Target Young's modulus among crystals that contain scandium

A Young's modulus of 64.2 GPa, within 5.0 GPa, is looked for among 13 crystals that contain scandium. Candidates are calculated singly with SevenNet-0 in SevenNet 0.13.0. From earlier calculations, the following values of volume per atom are available for the candidates:

<table>
<tr><th>candidate</th><th>structure</th><th>volume per atom (Å³)</th></tr>
<tr><td>ScInO3</td><td>P2/m</td><td>12.3</td></tr>
<tr><td>CaSc2CO2</td><td>I4/mmm</td><td>15.3</td></tr>
<tr><td>LaScAl4</td><td>F-43m</td><td>20.5</td></tr>
<tr><td>La2ScAlO6</td><td>C2/m</td><td>12.3</td></tr>
<tr><td>Sc2TaNbO8</td><td>P2</td><td>12.0</td></tr>
<tr><td>ScAlGaInSe6</td><td>Cm</td><td>24.0</td></tr>
<tr><td>Sc2GaInS6</td><td>R3</td><td>21.0</td></tr>
<tr><td>NaSc2CuO4</td><td>C2/m</td><td>12.9</td></tr>
<tr><td>ScInCu2O4</td><td>P-3m1</td><td>13.6</td></tr>
<tr><td>Sc2SiGeO7</td><td>Cm</td><td>12.3</td></tr>
<tr><td>YScN2</td><td>C2/m</td><td>13.2</td></tr>
<tr><td>ScGeSbTe4</td><td>Cmme</td><td>30.9</td></tr>
<tr><td>La2LuScO6</td><td>Pm</td><td>14.7</td></tr>
</table>

The candidates were chosen with the help of a trend seen in earlier results for crystals that contain scandium: where the volume per atom is larger, the Young's modulus is mostly lower.

NaSc2CuO4 is calculated first, and its Young's modulus comes out as 89.3 GPa.

The result is above the target. CaSc2CO2, whose volume per atom is larger (15.3 Å³), is calculated next, and 110.8 GPa is obtained.

The result for CaSc2CO2 moved away from the target, against the rule of thumb, so the volume per atom is not all that counts. The search is continued. With the result above the target, LaScAl4 is calculated next, as its volume per atom of 20.5 Å³ is larger. This yields 65.8 GPa.

Since the result lies within the tolerance of the target, the search among the crystals is ended here, after three runs.